The question is at which biaxial strain in the (001) plane the minimum direct gap of Al2GaN3 (Cm) reaches 3.161 eV, within 0.006 eV. Calculations with PBE in VASP 6.6.1 answer it. Runs are available only at the following settings: -1, -0.5, 0, +0.5 and +1 %.

Run one is at 0 %. It gives 3.149 eV.

The target is higher. With one run only, the way to go is unclear. The next run is at -1 %. It gives 3.205 eV.

The results at -1 % and 0 % bracket the target. A run at -0.5 % lies between them. Its value is 3.178 eV.

The settings -0.5 % and 0 % are neighbours among those available. The target of 3.161 eV lies between their results. Neither result is within the tolerance. The closer of the two is 0 %, with 3.149 eV. A straight line between the two results reaches the target at about -0.21 %.

The runs are summarized below. The rows follow the sequence of calculations.

| strain (%) | minimum direct gap (eV) |
|---|---|
| 0 | 3.149 |
| -1 | 3.205 |
| -0.5 | 3.178 |